# Matching a required band gap across crystals of space group Ibam

Which of the 9 crystals of space group Ibam has a band gap of 2.00 eV, within 0.20 eV? To answer this, candidates were calculated one after another with r2SCAN+rVV10 in VASP 6.6.1.

The mean nearest-neighbour distance of each candidate, as obtained in earlier calculations, appears in the table below.

| candidate | mean nearest-neighbour distance (Å) |
|---|---|
| SiS2 | 2.131 |
| BeCl2 | 2.028 |
| CdCl2 | 2.518 |
| SnSe2 | 2.554 |
| GeS2 | 2.228 |
| SiTe2 | 2.527 |
| GeSe2 | 2.374 |
| SiSe2 | 2.284 |
| BeBr2 | 2.191 |

Earlier data for crystals of space group Ibam suggest that the mean nearest-neighbour distance and the band gap vary in opposite directions: where the mean nearest-neighbour distance is larger, the band gap is mostly smaller. The choice of candidates followed this pattern.

The initial candidate was SiTe2, whose band gap came out at 0.36 eV.

The result lies below the target. The next candidate, GeSe2, has a smaller mean nearest-neighbour distance (2.374 Å) and gave 1.14 eV.

A linear estimate based on the two latest results puts the target near a mean nearest-neighbour distance of 2.205 Å. The nearest remaining candidate is BeBr2, with 2.191 Å, which yielded 5.83 eV.

Linear estimation from the two most recent results points to a mean nearest-neighbour distance of about 2.340 Å. Among the remaining crystals, SiSe2, with 2.284 Å, is closest and gave 2.00 eV.

This crystal thus satisfies the target of 2.00 eV and concludes the search.